To locate the strain along [100] under uniaxial stress at which TiO2 (P4_2/mnm) attains a uniaxial stress of −1.29 GPa within 0.30 GPa, we performed PBEsol calculations in VASP at several settings. Within the present set of calculations, the setting can take only the values -2, -1, +1 and +2 %, and values in between are not accessible.

A first calculation at −2 % gives a value of −2.61 GPa.
As the current result is too low and more stretching needs more tensile stress, the search continues on the side this indicates, with −1 %. That run gives −1.20 GPa.
With −1.20 GPa at −1 %, the target of −1.29 GPa is met, and the search ends after two runs.